**Searching crystals of space group C2 for a target minimum direct gap**

We look for a crystal with a minimum direct gap of 2.202 eV, allowing 0.090 eV, among 10 crystals of space group C2. One candidate at a time is calculated with PBE+D3 in CP2K.

Values of the mean nearest-neighbour distance for all candidates, known from earlier calculations, are given here.

| candidate | mean nearest-neighbour distance (Å) |
|---|---|
| SiSe2 | 2.309 |
| MgGeSn2N4 | 2.053 |
| SiS2 | 2.143 |
| Si3GeO8 | 1.642 |
| MgCdAs2O7 | 1.802 |
| Sb4S3O3 | 2.219 |
| P4S3O3 | 1.816 |
| As4S3O3 | 1.988 |
| Si3SnO8 | 1.660 |
| Bi4S3O3 | 2.414 |

Earlier data on crystals of space group C2 show a tendency that helps here. Those with a larger mean nearest-neighbour distance mostly have a smaller minimum direct gap, and the next candidate is chosen accordingly.

1. First calculated is Si3GeO8, and the result is 4.640 eV.
2. Since the result lies above the target, we turn to a crystal with a larger mean nearest-neighbour distance. This is SiSe2, at 2.309 Å, and it gives 1.452 eV.
3. A linear estimate from the last two results places the target near a mean nearest-neighbour distance of 2.152 Å. The closest remaining candidate is SiS2, at 2.143 Å. It gives 2.241 eV.

This is close enough to 2.202 eV, so this crystal is the answer to the search.